Which share of Zn replaced by Cd gives Zn5Te2Se2S (Cm) a Debye temperature of 187.8 K, to within 4.0 K? This is determined by calculations with PET-OMat-S in UPET. The available settings are 0, 20, 60, 80 and 100 %, and runs at any other setting are not possible.

Starting at 0 % gives 252.9 K. Because the first run sat at the edge of the range and its value was too high, the search can only move in one direction. 60 % is next and yields 201.2 K. A straight line through the last two runs reaches the target at about 76 %. The nearest available setting is 80 %, which gives 189.8 K. This is within the tolerance, and the search ends after three runs.